A target c-axis thermal expansion coefficient at 300 K among crystals of space group P-4m2

We look among 10 crystals of space group P-4m2 for one whose c-axis thermal expansion coefficient at 300 K is 3.74 ×10⁻⁶/K, to within 0.30 ×10⁻⁶/K. Each candidate is calculated separately with PET-OMAD-S in UPET.

For every candidate, the Debye temperature is available from earlier calculations. They are listed below.

```
candidate,elastic Debye temperature (K)
SiGe2Sn,276.0
Si3Ge,470.8
ZnBeS2,471.8
GaBSb2,296.9
AlBAs2,440.0
Si2GeSn,334.6
InBN2,662.0
SiGe3,357.6
GeSiC2,853.7
B2PN,1223.7
```

The choice is guided by earlier results for crystals of space group P-4m2, in which a higher Debye temperature mostly meant a smaller c-axis thermal expansion coefficient at 300 K.

1. We start with InBN2, which gives 8.08 ×10⁻⁶/K.
2. Too high, so we go to a higher Debye temperature: GeSiC2 (853.7 K), which gives 3.59 ×10⁻⁶/K.

That matches the target of 3.74 ×10⁻⁶/K, so this crystal is the one, found after two runs.